This search asks which strain along [001] under uniaxial stress gives Si9C (Cm) a volume per atom of 17.513 Å³, within 0.020 Å³. The calculations are done with r2SCAN in VASP. Runs can be done at -3.6, -2.4, -1.2 and 0 %, but not at any setting in between or beyond.

We start at 0 % and get 17.796 Å³. So far the value is too high. Since stretching a crystal usually gives it more volume, the next setting to try is -1.2 %, which gives 17.660 Å³.

From a straight line through the two latest results, the target should be reached at about -2.5 %. Running at -2.4 %, the nearest option, gives 17.526 Å³. This result is close enough, so no further runs are needed.

Here is the full list of runs, kept in the order in which we made them.

```
strain (%)  volume per atom (Å³)
0                         17.796
-1.2                      17.660
-2.4                      17.526
```